**A search among crystals of two elements for a target band gap**

Calculations with PBEsol+D3 in SIESTA 5.4.2 are used to find, among 12 crystals of two elements, a crystal with a band gap of 6.902 eV, within 0.300 eV. The candidates are treated one at a time. The following table lists the formation energy of the candidates, taken from earlier calculations.

```
candidate  structure  formation energy (eV/atom)
CaF2            Pnma                     -4.2745
Al2O3            R-3                     -3.0979
Al2O3            R3m                     -3.0637
MgF2          rutile                     -3.6334
RbI        CsCl type                     -1.9539
InN         wurtzite                     -0.1971
SiO2        fluorite                     -1.8552
InSe             R3m                     -0.5175
ZnS           P6_3mc                     -0.7987
HgTe        wurtzite                     -0.0782
CdS         wurtzite                     -0.7161
CaF2          rutile                     -4.1877
```

Earlier results for crystals of two elements show that those with a higher formation energy mostly have a smaller band gap. This tendency guides the choice of candidates here.

The first candidate is Al2O3 (R3m), with a band gap of 4.165 eV.

To raise the result, a candidate with a lower formation energy is selected, namely CaF2 (Pnma) (-4.2745 eV/atom). It yields 7.849 eV.

Linear estimation from the two latest results indicates a formation energy of about -3.9633 eV/atom. Of those remaining, CaF2 (rutile) (-4.1877 eV/atom) is the nearest, and it gives 6.831 eV.

With this result, the crystal sought has been found, the target of 6.902 eV having been met after three runs.